One of 14 films that contain gallium is wanted whose minimum direct gap is 0.940 eV within 0.050 eV. The minimum direct gap comes from PBEsol runs in the unnamed code, one crystal per run. The mean nearest-neighbour distance of each candidate is known from earlier calculations:

```
candidate              crystal structure                    film  mean nearest-neighbour distance (Å)
Ga4BN5(10-10)                          –  14 Å, B at the surface                                 1.81
Ga3AlAs4(11-20)                      R3m                   4.0 Å                                 2.39
Ga2HgSe2(010)                          –  9 Å, Se at the surface                                 2.54
Al4GaAsP4(11-20)                     R3m                   3.9 Å                                 2.31
Ga2PN(11-20)                        P3m1                   5.3 Å                                 2.00
Al2Ga2In2As3P3(10-10)                  –   7 Å, P at the surface                                 2.40
Ga2In3As5(100)                      Imm2                   8.4 Å                                 2.51
AlGa4Bi5(100)                       Imm2                   9.0 Å                                 2.73
GaIn2P3(11-20)                      P3m1                   8.1 Å                                 2.43
Ga2GeTe(110)                       I-42d                   8.4 Å                                 2.50
GaAs(11-20)                     wurtzite                   4.0 Å                                 2.39
Al2GaInSbAs3(010)                     Cm                  10.4 Å                                 2.49
Ga2AsN(11-20)                        R3m                   5.4 Å                                 2.04
GaIn3As4(010)                         Cm                  10.6 Å                                 2.54
```

The mean nearest-neighbour distance serves as a guide here, since earlier results for films that contain gallium show that a larger mean nearest-neighbour distance mostly comes with a smaller minimum direct gap. Starting with Ga3AlAs4(11-20), the minimum direct gap comes out at 1.760 eV. The value exceeds the target, so the next candidate has a larger mean nearest-neighbour distance. AlGa4Bi5(100), at 2.73 Å, gives 0.281 eV. The value falls short of the target, so the next candidate has a smaller mean nearest-neighbour distance. Al2Ga2In2As3P3(10-10), at 2.40 Å, gives 1.159 eV. Linear estimate: mean nearest-neighbour distance ≈ 2.48 Å. Closest remaining candidate: Al2GaInSbAs3(010), at 2.49 Å. Result: 1.022 eV. The result is above the target. We move to a larger mean nearest-neighbour distance and take Ga2HgSe2(010) (2.54 Å), which gives 0.833 eV. Below the target. Next is Ga2GeTe(110), whose mean nearest-neighbour distance is smaller at 2.50 Å, with a result of 0.919 eV. The crystal fits the target 0.940 eV. The search is finished.